The question taken up next concerns Pt2SiGe (Pmn2_1): which share of Pt replaced by Pd gives it a lattice parameter a of 3.595 Å, to within 0.009 Å? It is settled by calculations with PBEsol in the unnamed code. Calculations are available at 0, 25, 50, 75 and 100 % and at no other settings.

Starting at 50 % gives a value of 3.576 Å.

Too low as it stands, the result leaves open which direction to take, so a second calculation follows at 25 %. It yields 3.599 Å.

That is close enough to the target of 3.595 Å, so no further run is needed.

If the runs are interpolated, the setting for exactly 3.595 Å comes out at about 29.3 %.